Biaxial strain in the (0001) plane as a control on the density of HfNb3WC5 (R3m)

Using MACE-MPA-0 in MACE, we searched for the biaxial strain in the (0001) plane giving a density of 10.147 g/cm³ for HfNb3WC5 (R3m), to within 0.010 g/cm³. The search was limited to the settings for which runs were possible, namely -1, -0.5, 0, +0.5 and +1 %.

The first run, at +1 %, gave 10.098 g/cm³. The result so far was too low. It is known that stretching a crystal usually lowers its density, so 0 % was chosen next and gave 10.209 g/cm³. A straight line through the last two runs reached the target at about +0.56 %. The nearest available setting was +0.5 %, which gave 10.154 g/cm³. The value was within the tolerance, which ended the search.

For reference, the table gives every run in the order it was made.

\begin{tabular}{lr}
\hline
strain (\%) & density (g/cm³) \\
\hline
1 & 10.098 \\
0 & 10.209 \\
0.5 & 10.154 \\
\hline
\end{tabular}